Target: a maximum zone-centre phonon frequency without LO shift of 354.5 cm⁻¹, give or take 20.0 cm⁻¹. Candidates: 15 crystals that contain lithium. Method: MACE-MPA-0 in MACE 0.3.16, one crystal per run. Earlier calculations give the bulk modulus for each candidate, as follows.

```
candidate    structure  bulk modulus (GPa)
Li5ZrAs2N       P4/mmm                  64
Li6FePb2         P-62m                  25
Li2GaInS4          I-4                  41
LiZr2InNi         Cmmm                  55
LiMg2In2Pd3      P-4m2                  81
LiAgBi2O6           R3                  86
LiAg3I4           C2/m                  27
LiYHf2O6        P4/mmm                 167
LiGdSO          P4/nmm                  73
LiMgGa2           P2/m                  39
LiTiCo6C2       P4/mmm                 191
Li4CdRh2Pb         R3m                  61
Ca3Li3CdPb        R-3m                  22
Li3NbGa3O8        R-3m                  99
LiPb2IO6         Fm-3m                  85
```

The choice is guided by earlier results for crystals that contain lithium, in which a higher bulk modulus mostly meant a higher maximum zone-centre phonon frequency without LO shift. We start with LiAgBi2O6, which gives 476.4 cm⁻¹. Above target. Next is LiZr2InNi, with a lower bulk modulus of 55 GPa. Result: 413.7 cm⁻¹. The result is above the target, so we move to a lower bulk modulus. LiMgGa2 has 39 GPa and gives 322.3 cm⁻¹. A straight line through the last two results puts the target at a bulk modulus of about 45 GPa. Of the candidates left, Li2GaInS4 comes nearest, at 41 GPa, and gives 368.8 cm⁻¹. That settles it. This crystal is the one looked for.